### Finding the biaxial strain in the (100) plane that gives Ti2AlCo2Ir (Amm2) a set density

The density of Ti2AlCo2Ir (Amm2) depends on the biaxial strain in the (100) plane. We look for the setting that gives 9.188 g/cm³, within 0.009 g/cm³. Each run uses PBEsol in VASP. Our data set gives results at -0.75, 0, +0.75 and +1.5 % only.

The search starts at 0 %, with a result of 9.130 g/cm³. Our current result is too low. Because stretching a crystal usually lowers its density, we choose -0.75 % next. That run gives 9.190 g/cm³. This lies within the tolerance of the target, so the search ends.